Which of 16 crystals that contain indium has a mean nearest-neighbour distance of 2.78 Å, within 0.03 Å? We calculated the mean nearest-neighbour distance with PET-OMat-S in UPET, one candidate at a time.

The candidates and their previously known mean atomic mass are as follows.

```
candidate   structure  mean atomic mass (u)
GaIn3N4            Pm                  58.8
AlInP2         Pmn2_1                  50.9
Al5In4Ni6          R3                  63.1
InGaZnO4          R3m                  44.8
GaInCu2S4         I-4                  55.0
In2CuAu4Sn       Pmm2                 150.0
Ga2InN3        Cmc2_1                  49.4
InAlN2           P3m1                  42.5
In5AsP3N           Cc                  75.6
Sc2Ga2InN5        R3m                  41.4
GaIn3Br3        Pm-3m                  93.4
AlInNi2Cu2       P3m1                  64.4
GaIn2As3           Cc                  87.4
In2CoAu          Cmmm                 121.4
Sc3AlIn2N6       C2/m                  39.6
Y3Sc4InN8        Pmmm                  42.1
```

Earlier results establish a tendency within crystals that contain indium: those with a higher mean atomic mass mostly have a larger mean nearest-neighbour distance. The candidates were chosen with this in mind. For GaIn2As3, the first candidate, the calculation yields 2.56 Å. With the value below the target, the search moved to In2CoAu, a crystal with a higher mean atomic mass (121.4 u), which gives 2.76 Å. With the tolerance met, this crystal is identified as the one sought.